The aim is the pressure that brings the mean nearest-neighbour distance of Sc5Al3N8 (R-3m) to 2.154 Å within 0.002 Å. The calculations use r2SCAN in VASP. Calculations are available only at 0, 4, 8 and 12 GPa.

Starting at 12 GPa, we obtain 2.118 Å. The value so far is too low. Since pressure usually brings the atoms closer together, the next run used 8 GPa, which gave 2.129 Å. From the last two runs, a linear estimate puts the target at about −1.1 GPa. The closest available setting is 0 GPa, which gives 2.153 Å. This value falls within the tolerance, and no further runs are needed.